The aim is to find the biaxial strain in the (0001) plane at which the strain normal to the plane of ScZnInO4 (R3m) reaches 1.294 %, within 0.200 %. Calculations with PET-OMAD-S in UPET answer this. Each calculation must use one of the settings -2, -1, +1 and +2 %. Settings outside this list are not available.

The search begins at +2 %, which gives −1.792 %.

The last result was too low. The correction follows from the fact that a crystal that is stretched in a plane usually gets thinner across it. The next run was made at +1 %. This gave −0.863 %.

Following a straight line through the two latest results, the target should lie near −1.3 %. The run is made at −1 % and yields 0.822 %.

The last two runs suggest, by a linear estimate, a setting of about −1.6 %. The closest available one is −2 %. It gives 1.617 %.

The target of 1.294 % lies between the results for −2 % and −1 %. These two settings are neighbours among those available. Neither result lies within the tolerance. The closer of the two is −2 %, with 1.617 %. A straight line between the two results reaches the target at about −1.6 %.

The table that follows records each run in the sequence in which it was performed.

| strain (%) | normal strain (%) |
|---|---|
| 2 | −1.792 |
| 1 | −0.863 |
| −1 | 0.822 |
| −2 | 1.617 |